Question: which of 11 crystals of three elements has a maximum zone-centre phonon frequency without LO shift of 425 cm⁻¹, within 30 cm⁻¹? We calculate the maximum zone-centre phonon frequency without LO shift one candidate at a time, using r2SCAN in the unnamed plane-wave code.

We already have volumes per atom for all candidates from earlier calculations. They are listed below.

| candidate | volume per atom (Å³) |
|---|---|
| MgGeO3 (Cmcm) | 9.1 |
| ZnCuO2 (P3m1) | 11.5 |
| ScAlN2 (C2/m) | 9.9 |
| CaSiAs2 (I-42d) | 24.1 |
| TaVC2 (P-3m1) | 10.6 |
| NaPN2 (I-42d) | 10.7 |
| ThCo2H2 (P6/mmm) | 11.1 |
| Cd4Te3Se (Pm) | 33.6 |
| BaAg2O2 (I4_1/amd) | 18.5 |
| Al5As2P3 (I-4m2) | 21.5 |
| Cd3TeS2 (P3m1) | 28.4 |

For crystals of three elements, earlier results link volume per atom and maximum zone-centre phonon frequency without LO shift. As the volume per atom rises, the maximum zone-centre phonon frequency without LO shift usually falls. The choice follows that link. Candidate 1 is Al5As2P3. It gives 463 cm⁻¹. The result is above the target. The next candidate should have a larger volume per atom. We take CaSiAs2, whose volume per atom is 24.1 Å³, and get 414 cm⁻¹. This is the crystal the search was after. It took two runs to find it.